This section looks for a maximum zone-centre phonon frequency without LO shift of 579 cm⁻¹, within 20 cm⁻¹, among 10 crystals of space group P-4m2. We compute the maximum zone-centre phonon frequency without LO shift of each candidate separately, with PBE in the unnamed code. The following table lists the bulk modulus of the candidates. All values come from earlier calculations.

```
candidate    bulk modulus (GPa)
Si3Sn                        70
Ge3Pb                        44
In6BiSb5                     36
Al2PN                       118
Al2SbAs                      57
Sc2Ni3Ru3C2                 210
GaInSb2                      40
Al6BiSb5                     48
InAuSb2                      44
GePb2C                       49
```

Earlier results for crystals of space group P-4m2 show that those with a higher bulk modulus mostly have a higher maximum zone-centre phonon frequency without LO shift. This guides the choice of candidate.

1. We start with InAuSb2. The calculated maximum zone-centre phonon frequency without LO shift is 153 cm⁻¹.
2. This is too low. So a crystal with a higher bulk modulus is next: Sc2Ni3Ru3C2, with a bulk modulus of 210 GPa. It gives 633 cm⁻¹.
3. Since the result is too high, Al2PN comes next. Its bulk modulus of 118 GPa is lower. The calculation gives 508 cm⁻¹.

The search ended without a match. The results so far and the search rule place the wanted crystal at a bulk modulus between 118 GPa and 210 GPa. No untried candidate falls in that range. The closest result was that of Sc2Ni3Ru3C2, at 633 cm⁻¹.